Target density: a search among crystals of space group I4/mmm that contain sulfur

Target: a density of 5.6 g/cm³, within 0.1 g/cm³, among 12 crystals of space group I4/mmm that contain sulfur. Candidates are calculated sequentially with PBEsol in VASP 6.6.1. The candidates, with their known values of mean atomic mass, are as follows.

```
candidate    mean atomic mass (u)
Cd3PbSe2S2                  95.81
Cu2BiPS2                    71.86
Sn2Pb2Se3S                 115.10
Ge3Te2S                     84.19
Ba2Co2S2OF2                 56.74
MgGe2SeS2                   52.11
MgSn2SeS2                   67.47
Ce2CuS4                     67.43
HgSn4S5                     83.57
ZnSn4S5                     70.05
MgPb2SeS2                   96.97
Sn5Te3S2                   104.05
```

The search draws on a trend seen in earlier results for crystals of space group I4/mmm that contain sulfur, where a higher mean atomic mass mostly comes with a higher density.

1. The calculation for Sn2Pb2Se3S, the first candidate, yields a density of 7.1 g/cm³.
2. Since the value is too high, Ge3Te2S is tried next because of its lower mean atomic mass of 84.19 u. Its result is 5.9 g/cm³.
3. Linear estimate for the mean atomic mass at the target: about 76.46 u. Nearest remaining candidate: Cu2BiPS2, at 71.86 u, giving 5.9 g/cm³.
4. The result lies above the target. We therefore move to a lower mean atomic mass and try Ce2CuS4 (67.43 u), which gives 5.6 g/cm³.

This crystal meets the target of 5.6 g/cm³, which concludes the search after four runs.